The aim is to find the biaxial strain in the (100) plane at which ZrNb2N3 (Immm) has a mean nearest-neighbour distance of 2.2385 Å, within 0.0020 Å. Method: BLYP in SIESTA. The search is limited to -2.4, -1.2, 0, +1.2 and +2.4 %, as runs at other settings are not possible.

First run: 0 %, result 2.2433 Å. So far the result is too high. Because stretching a crystal usually moves its atoms apart, the search moves to -1.2 %, which gives 2.2352 Å. No setting meets the target. -1.2 % and 0 % are neighbours, and the target lies between their results, but neither is within the tolerance. The closest is -1.2 %, with 2.2352 Å. A straight line between the two results reaches 2.2385 Å at about -0.7 %.